The question for TaMoSe4 (Pmmn) is at which biaxial strain in the (010) plane its density reaches 7.743 g/cm³, within 0.040 g/cm³. I am answering it with PBE+D3(BJ) calculations in VASP. Runs are possible only at -1.5, 0, +1.5 and +3 %, so the answer has to come from these settings.

My first calculation was at 0 %. The result is 8.035 g/cm³.
The value so far was too high. Since stretching a crystal usually lowers its density, I moved to +1.5 %, on the side this points to, and obtained 7.850 g/cm³.
Fitting a line to the last two runs puts the target at about +2.4 %, so I went to +3 % as the nearest setting. It gives 7.664 g/cm³.
I end this search without a setting that fits. The results for the neighbouring settings +1.5 % and +3 % lie on either side of 7.743 g/cm³, yet both fall outside the tolerance. I report +3 % as the closest, with 7.664 g/cm³, and note that a straight line between the two results would reach the target at about +2.4 %.